The aim was to find the pressure at which the volume per atom of TaAl2 (P6_222) reached 15.333 Å³, within 0.080 Å³. This was determined by calculations with PBEsol in GPAW 26.7.0. Only the settings 0, 4, 8, 12 and 16 GPa were accessible to the calculations.

Starting at 0 GPa, the calculation gave a value of 16.524 Å³. The current value was too high, and because pressure lowers the volume per atom, the search turned to the side this implied. At 8 GPa the result was 15.668 Å³.

A linear estimate from the last two runs placed the target near 11.1 GPa. The run was made at the closest available setting, 12 GPa, and gave 15.313 Å³. This value satisfied the tolerance set for the target, and the search finished after three runs in total.